### Maximum zone-centre vibration frequency of ScAs (rock salt) as a function of share of As replaced by P

We determine, with r2SCAN in VASP 6.6.1, the share of As replaced by P at which ScAs (rock salt) attains a maximum zone-centre vibration frequency of 322.8 cm⁻¹ to within 4.0 cm⁻¹. Calculations are available only at 0, 25, 50, 75 and 100 %.

The first run, at 0 %, gives 242.4 cm⁻¹. An end setting was tried first, and its result fell below the target. Settings on one side are left, so 25 % is run next, yielding 263.4 cm⁻¹.

The linear estimate is about 96 %. Its nearest available setting, 100 %, returns 322.4 cm⁻¹. This satisfies the tolerance, and the search is complete after three runs.